Selection of crystals of space group C2/m that contain nickel by density of states near the Fermi level

Which of 13 crystals of space group C2/m that contain nickel has a density of states near the Fermi level of 0.635 states/eV per atom, within 0.050 states/eV per atom? The density of states near the Fermi level is calculated for one candidate at a time with LDA in SIESTA 5.4.2. The calculations use structures relaxed earlier with PBEsol. The candidates, with their known mean atomic mass:

\begin{tabular}{lr}
\hline
candidate & mean atomic mass (u) \\
\hline
LiNiO2 & 24.41 \\
Ni3Sn2Bi2 & 118.78 \\
CoNi2Cu & 59.97 \\
Ni2Ir3 & 138.81 \\
Mg4Ni3 & 39.04 \\
TiAl6Ni & 33.56 \\
Ni2Cu3 & 61.60 \\
Al5Ni2 & 36.04 \\
Fe2Ni3 & 57.55 \\
AlGaNi4Re2 & 87.99 \\
NiPd & 82.56 \\
Ni2Cu5 & 62.16 \\
Ni5Pd2 & 72.33 \\
\hline
\end{tabular}

In earlier results for crystals of space group C2/m that contain nickel, those with a higher mean atomic mass mostly showed a higher density of states near the Fermi level. Candidates are chosen with this in mind.

Calculation begins with CoNi2Cu, whose density of states near the Fermi level is 1.102 states/eV per atom.

The value is too high. TiAl6Ni is calculated next, because its mean atomic mass of 33.56 u is lower. The result is 0.423 states/eV per atom.

From the last two results, a linear estimate gives a mean atomic mass of about 41.81 u. The closest candidate left is Mg4Ni3 (39.04 u), which gives 0.607 states/eV per atom.

It is thus the crystal sought, found after three runs.